Which biaxial strain in the (001) plane gives Al2GaN3 (I-4m2) a basal-plane lattice thermal conductivity at 300 K of 151.5 W/(m K) within 1.0 W/(m K)? Calculations with PBEsol in VASP 6.6.1 answer this. No settings other than -3, -2, -1 and 0 % can be run.

Starting from 0 % gives 142.1 W/(m K).
Too low a value from the first run, made at the outermost setting, leaves one side to search. Running −2 % next yields 160.2 W/(m K).
A straight line through the two latest results crosses the target at roughly −1.0 %. With −1 % as the nearest available setting, the run gives 151.7 W/(m K).
With the result this close to 151.5 W/(m K), within the tolerance, no further runs are needed. The search took three runs.